An ionisation energy of 5.52 eV, with a tolerance of 0.05 eV, is to be found among 13 films with (11-20) faces that contain selenium. Each candidate is calculated separately with PBEsol in VASP.

The following table lists the previously calculated band gap of each candidate.

```
candidate          crystal structure    film  band gap (eV)
ZnBe3Se2S2(11-20)                R3m   5.4 Å            1.8
LaSeF(11-20)                P6_3/mmc   8.4 Å            2.0
ZnHgSe2(11-20)                  P3m1   4.1 Å            2.0
ZnHg4Te4Se(11-20)                R3m   6.7 Å            0.8
Zn2CdSeS2(11-20)                P3m1   5.9 Å            2.0
ZnSnTeSe(11-20)                  R3m   8.1 Å            1.0
Zn4CdSe5(11-20)                  R3m   6.1 Å            1.8
Zn2Cd2SeS3(11-20)                R3m   8.0 Å            1.8
MnHgTeSe(11-20)                 P3m1   6.6 Å            0.2
CdSe(11-20)                 wurtzite  10.8 Å            1.4
MgZnSe2(11-20)                  P3m1   6.1 Å            2.5
AlCdAsSe(11-20)                  R3m   6.2 Å            1.1
SnPbSeS(11-20)                  P3m1   4.1 Å            1.4
```

Previous results on films with (11-20) faces that contain selenium were used as a guide. For these, a larger band gap has mostly been accompanied by a higher ionisation energy.

The search begins with MnHgTeSe(11-20). Its ionisation energy comes out as 4.82 eV.

As the result is below the target, AlCdAsSe(11-20) was chosen next for its larger band gap (1.1 eV). This gives 5.52 eV.

This crystal meets the tolerance and is the one that was looked for.